Looking for the pressure that gives Na3ScAs2 (Cmmm) a density of 2.985 g/cm³ (within 0.030 g/cm³). Using r2SCAN in the unnamed code. The available settings are 0, 2, 4 and 8 GPa. Nothing in between can be run.

At 0 GPa the value is 2.451 g/cm³. So far the value is too low. We know that pressure raises the density. That points to 2 GPa, which gives 2.617 g/cm³. By a straight line through the last two points, the target lies at about 6.4 GPa. The run at 8 GPa, the closest setting available, gives 2.990 g/cm³. That is within the tolerance. We stop here.